**Screening crystals that contain tellurium for a given mean nearest-neighbour distance**

The goal is a crystal with a mean nearest-neighbour distance of 2.588 Å. A deviation of up to 0.020 Å is accepted. There are 10 crystals that contain tellurium to choose from. We calculate them one by one with rev-vdW-DF2 in Quantum ESPRESSO 7.5. The mean atomic mass of each candidate is already known. The table lists it.

```
candidate    structure  mean atomic mass (u)
CoTe2         P6_3/mmc                104.71
Pb4TeSe2S           Pm                143.30
Sb2Te2Se           R3m                115.54
PdReTe4          P-3m1                133.84
Zr2W2Te5Se3       P3m1                118.75
PtMoTe3Se         P3m1                125.47
WMoTe4           P-3m1                131.70
Ta2NbReTe8        P3m1                138.48
Mo2TeSe2S         P3m1                 84.92
Pd2TeSe3          P2_1                 96.23
```

The choice follows a trend seen in earlier results for crystals that contain tellurium. Those with a higher mean atomic mass mostly have a larger mean nearest-neighbour distance. The search begins with PdReTe4, which gives a mean nearest-neighbour distance of 2.713 Å. Since the result is too high, Zr2W2Te5Se3 comes next. Its mean atomic mass of 118.75 u is lower. The calculation gives 2.725 Å. Zr2W2Te5Se3 does not follow the rule of thumb. Its result is further from the target. Other factors besides the mean atomic mass must matter. We go on. Since the result is too high, CoTe2 comes next. Its mean atomic mass of 104.71 u is lower. The calculation gives 2.584 Å. This meets the target of 2.588 Å, so the search ends here.